**The pressure at which Sn3Se2S (P-3m1) attains a prescribed maximum zone-centre phonon frequency without LO shift**

The aim is to determine the pressure at which the maximum zone-centre phonon frequency without LO shift of Sn3Se2S (P-3m1) reaches 218 cm⁻¹ to within 1 cm⁻¹. The question is addressed through calculations with PBEsol in GPAW 26.7.0. Runs were possible at 0, 1.5, 3 and 4.5 GPa only, and the discussion below is confined to these settings.

At 3 GPa, the initial calculation yields a value of 212 cm⁻¹. As the value falls short of the target and the direction of change is not yet known, a second run is carried out at 0 GPa. It gives 200 cm⁻¹. A linear estimate based on the last two runs places the target near 4.5 GPa. The closest setting that can be used is 4.5 GPa, and there the result is 218 cm⁻¹. As this value is within the tolerance of the target, the search is concluded, having required three runs in total.